Which of 13 crystals of two elements has a volume per atom of 22.4 Å³, within 1.0 Å³? Volume per atom is calculated for one candidate at a time with optB88-vdW in VASP.

The candidates and their known mean atomic mass:

| candidate | mean atomic mass (u) |
|---|---|
| HfSi2 (Cmcm) | 78.2 |
| LaTe (rock salt) | 133.3 |
| Ag2O (Pn-3m) | 77.2 |
| HgTe (zinc blende) | 164.1 |
| TaSe2 (CdI2 type) | 113.0 |
| MgO2 (Pa-3) | 18.8 |
| GaAs (wurtzite) | 72.3 |
| Al2O3 (R-3c) | 20.4 |
| NbRh (P4/mmm) | 97.9 |
| BaO2 (I4/mmm) | 56.4 |
| TiSi2 (Fddd) | 34.7 |
| Au2Pb (cubic Laves) | 200.4 |
| HgSe (zinc blende) | 139.8 |

Among crystals of two elements, a higher mean atomic mass has mostly gone with a larger volume per atom in earlier results, and the search uses this. First calculated: Ag2O, with a volume per atom of 18.2 Å³. The value is too low. NbRh, whose mean atomic mass is higher at 97.9 u, is calculated next and gives 15.8 Å³. For NbRh, the deviation from the target increased despite the trend in mean atomic mass. The rule of thumb does not hold in every case. Since the value is below the target, HgSe is chosen for its higher mean atomic mass (139.8 u). Result: 30.6 Å³. Fitting a straight line to the last two points gives a mean atomic mass of about 116.6 u. TaSe2, at 113.0 u, is the nearest match left. It yields 22.5 Å³. This crystal fits the search, which ends after four runs.